From a set of 12 crystals of space group C222, a crystal with a minimum direct gap of 1.130 eV (tolerance 0.200 eV) is sought. The calculations are carried out with r2SCAN in GPAW 26.7.0, for one candidate at a time.

The formation energy of each candidate is known from earlier calculations and is listed below.

| candidate | formation energy (eV/atom) |
|---|---|
| ZnBe2Cl6 | -1.43 |
| ZrHfGe2Se8 | -0.64 |
| Cd3Te2Se | -0.52 |
| ZnBe2Br6 | -1.10 |
| ScNb2AlO8 | -3.16 |
| Si2CO6 | -2.17 |
| Al4Cu2AsPSe4 | -0.72 |
| ZnBe2F6 | -3.09 |
| GeC2O6 | -0.96 |
| Zr3HfO8 | -3.73 |
| Si2SnO6 | -2.41 |
| Zn3Te2Se | -0.48 |

For crystals of space group C222, previous results show a tendency for the minimum direct gap to be smaller where the formation energy is higher. This is used to guide the search. The search begins with ZnBe2Br6, for which the calculated minimum direct gap is 4.254 eV. With the value too high, Zn3Te2Se is chosen next for its higher formation energy of -0.48 eV/atom. The calculation returns 0.934 eV. With this result inside the tolerance, the crystal sought has been found after two runs.